Search of crystals of two elements for a given volume per atom

Among 8 crystals of two elements, one with a volume per atom of 11.1 Å³, within 0.6 Å³, is sought. Candidates are calculated one at a time with r2SCAN in the unnamed plane-wave code. The table gives the mean atomic mass, already known, for every candidate.

| candidate | structure | mean atomic mass (u) |
|---|---|---|
| CuF | NiAs type | 41 |
| NiO | CsCl type | 37 |
| CaSe | zinc blende | 60 |
| SnO | P-62m | 67 |
| EuS | rock salt | 92 |
| MnO | rock salt | 35 |
| ZrSi2 | rutile | 49 |
| CdS | rock salt | 72 |

The choice is guided by earlier results for crystals of two elements: where the mean atomic mass is higher, the volume per atom is mostly larger as well.

1. The first candidate is SnO, with a volume per atom of 16.7 Å³.
2. The result is too high, so CaSe follows, with a lower mean atomic mass of 60 u. It yields 35.3 Å³.
3. Contrary to the rule of thumb, the value for CaSe departs from the target. Other factors than mean atomic mass matter, and the search goes on. To bring the value down, NiO with a lower mean atomic mass (37 u) is calculated next: 8.7 Å³.
4. A straight line through the last two results puts the target at a mean atomic mass of about 39 u. Of those left, CuF comes nearest (41 u) and gives 10.6 Å³.

The value falls inside the tolerance, so the search stops with this crystal.